### Adjusting biaxial strain in the (0001) plane to reach a chosen mean nearest-neighbour distance in SrHfCO (R3m)

This search varies the biaxial strain in the (0001) plane for SrHfCO (R3m). The target mean nearest-neighbour distance is 2.351 Å, within 0.001 Å. Each run is a calculation with PBE in GPAW. Calculations can be done at -2.4, -1.6, -0.8 and 0 % and at no other setting.

At 0 %, the first run gives 2.368 Å. The value is too high. We know that stretching a crystal usually moves its atoms apart. So we move to -1.6 %. The result is 2.352 Å. This is within the tolerance. The search ends.